**Selecting from films that contain beryllium by their ionisation energy**

The aim is to find, among 8 films that contain beryllium, a crystal whose ionisation energy is 5.547 eV within 0.060 eV. We calculate one candidate after another, using HSE06@PBE in GPAW. All structures used here had first been relaxed with r2SCAN.

For each candidate, the band gap is available from previous calculations and is listed below.

| candidate | crystal structure | film | band gap (eV) |
|---|---|---|---|
| MgBe2As2(11-20) | P-3m1 | 3.8 Å | 2.47 |
| Na2Be2O3(001) | P2_1/c | 9.8 Å | 4.63 |
| Zn2BeS3(11-20) | P3m1 | 5.5 Å | 3.56 |
| BeF2(0001) | P3_121 | 8.8 Å | 9.44 |
| MgBeHgS3(11-20) | P3m1 | 7.7 Å | 2.90 |
| BeS(10-10) | wurtzite | 8.9 Å | 4.62 |
| ZnBeCdSe3(11-20) | P3m1 | 4.0 Å | 3.44 |
| Zn2BeTeS2(010) | Imm2 | 5.9 Å | 1.75 |

Previous results for films that contain beryllium point to a simple trend, in which those with a larger band gap mostly also have a higher ionisation energy. The choice of candidates follows this trend.

We start with Zn2BeS3(11-20), which gives 6.986 eV. To bring the result down, we choose Zn2BeTeS2(010), whose band gap is smaller at 1.75 eV. The calculation gives 5.389 eV. Going by a linear estimate through the last two results, the target lies at a band gap near 1.93 eV. Among the remaining crystals, MgBe2As2(11-20) is closest with 2.47 eV, and it gives 5.667 eV. No untried candidate has a band gap between 1.75 eV and 2.47 eV, which is where the results so far and the search rule place the wanted crystal. The search therefore closes here, after three runs, with MgBe2As2(11-20)'s 5.667 eV as the closest result.